Out of 8 films with (010) faces, which has a minimum direct gap of 1.66 eV, within 0.06 eV? I computed candidates one after another with LDA in VASP. Each candidate's mean nearest-neighbour distance, from earlier calculations:

| candidate | crystal structure | film | mean nearest-neighbour distance (Å) |
|---|---|---|---|
| TiZnMoO6(010) | Cm | 5.5 Å | 1.81 |
| Sb4Te3Se3(010) | Cm | 6.2 Å | 2.69 |
| CdSb(010) | Pbca | 4.1 Å | 2.74 |
| K2PtS2(010) | Immm | 10.3 Å | 2.63 |
| GaAl3As4(010) | Cm | 4.0 Å | 2.38 |
| Al2Ga2InAs5(010) | Imm2 | 8.1 Å | 2.44 |
| ZrHfO4(010) | Pmmn | 7.1 Å | 2.00 |
| Nb2O5(010) | Pmmn | 12.8 Å | 1.87 |

Going by past results for films with (010) faces, those with a larger mean nearest-neighbour distance mostly show a smaller minimum direct gap, and the candidate is chosen accordingly.

First candidate Sb4Te3Se3(010), result 0.29 eV. As the value fell short of the target, ZrHfO4(010), whose mean nearest-neighbour distance is smaller at 2.00 Å, was calculated next and gave 3.47 eV. Joining the last two results by a straight line, the target falls at a mean nearest-neighbour distance of about 2.39 Å. Next is GaAl3As4(010), at 2.38 Å: 1.95 eV. Linear estimate: the target sits at a mean nearest-neighbour distance near 2.45 Å. Of the remaining candidates, Al2Ga2InAs5(010) (2.44 Å) is closest, giving 1.13 eV. Short answer: no hit. If the results so far and the search rule hold, the wanted crystal should have its mean nearest-neighbour distance between 2.38 Å and 2.44 Å, and the untried candidates all lie outside that range. Closest result: GaAl3As4(010) with 1.95 eV.